# Finding the biaxial strain in the (001) plane at which CdF2 (rutile) reaches a target in-plane stress

The in-plane stress of CdF2 (rutile) should come to 1.447 GPa, within 0.200 GPa. Calculations in SIESTA 5.4.2 with PBE show at which biaxial strain in the (001) plane this happens. Runs are possible only at -2.4, -1.2, +1.2 and +2.4 %.

We start at +2.4 % and get 1.894 GPa. Because more stretching needs more tensile stress, a value that is too high calls for a step toward −1.2 %. That run yields −1.091 GPa. The results at −1.2 % and +2.4 % bracket the target, so +1.2 %, between them, comes next and gives 0.967 GPa. The target, 1.447 GPa, falls between two neighbouring settings, +1.2 % and +2.4 %. Neither result lies within the tolerance, so no setting fits. +2.4 % comes nearest with 1.894 GPa. By linear interpolation, the target corresponds to about +1.8 %.